The biaxial strain in the (0001) plane is sought at which Zn (hcp) has a mean nearest-neighbour distance of 2.57 Å, within 0.01 Å, using calculations with PBEsol in VASP 6.6.1. No settings other than -2.4, -1.2, 0, +1.2 and +2.4 % were accessible to the calculations.

Starting at 0 %, the result is 2.64 Å. Since stretching a crystal usually moves its atoms apart and the present value is too high, -1.2 % is the natural next setting. It yields 2.60 Å. By a linear estimate from the last two runs, the target lies at about -2.1 %. The nearest setting, -2.4 %, yields 2.57 Å. This is close enough to the target, and three runs suffice.